Which of 9 crystals that contain tin has a minimum direct gap of 0.40 eV within 0.04 eV? Candidates calculated in turn with LDA using CP2K. Input structures: relaxed with rVV10.

Listed below: candidates and mean atomic mass (known beforehand).

<table>
<tr><th>candidate</th><th>structure</th><th>mean atomic mass (u)</th></tr>
<tr><td>GeSnO4</td><td>P-3m1</td><td>42.6</td></tr>
<tr><td>Ge4Sn4TeSe7</td><td>Pm</td><td>90.4</td></tr>
<tr><td>GeSn3O4</td><td>P4mm</td><td>61.6</td></tr>
<tr><td>Ge4Sn4Te9S3</td><td>P1</td><td>100.5</td></tr>
<tr><td>GeSnO2</td><td>P4/nmm</td><td>55.8</td></tr>
<tr><td>Ge6Sn2Te3Se5</td><td>Pm</td><td>90.7</td></tr>
<tr><td>ZnSn3O4</td><td>P4mm</td><td>60.7</td></tr>
<tr><td>SnPb5O6</td><td>Pm</td><td>104.2</td></tr>
<tr><td>GeSnSb4Te8</td><td>R-3m</td><td>121.4</td></tr>
</table>

Previous results for crystals that contain tin: higher mean atomic mass, mostly smaller minimum direct gap. Used to order the candidates.

1. First candidate: GeSnSb4Te8. Minimum direct gap: 0.18 eV.
2. Below target, so lower mean atomic mass next: Ge4Sn4Te9S3, mean atomic mass 100.5 u, gives 0.41 eV.

That meets the target of 0.40 eV, so this crystal is the one looked for. Stopped after two runs.